# Tuning the minimum direct gap of ZnCdSe2 (P3m1) by thickness of a film with (11-20) faces

Using the unnamed code with r2SCAN, I determine at which thickness of a film with (11-20) faces the minimum direct gap of ZnCdSe2 (P3m1) is 2.213 eV, to within 0.020 eV. My calculations are restricted to the settings 6.2, 8.2, 10.3 and 12.4 Å, so I cannot evaluate any value in between.

I start at 6.2 Å. The result is 2.362 eV.
Because the starting setting was already at the edge of the range and its result was too high, the search can only move in one direction. I take 10.3 Å and obtain 2.026 eV.
The target lies between the results at 6.2 Å and 10.3 Å, so I run at 8.2 Å, which lies between them. It gives 2.216 eV.
That meets the target of 2.213 eV within the tolerance, and the search ends after three runs.

The table below lists all runs described above, in the order in which I made them.

| thickness (Å) | minimum direct gap (eV) |
|---|---|
| 6.2 | 2.362 |
| 10.3 | 2.026 |
| 8.2 | 2.216 |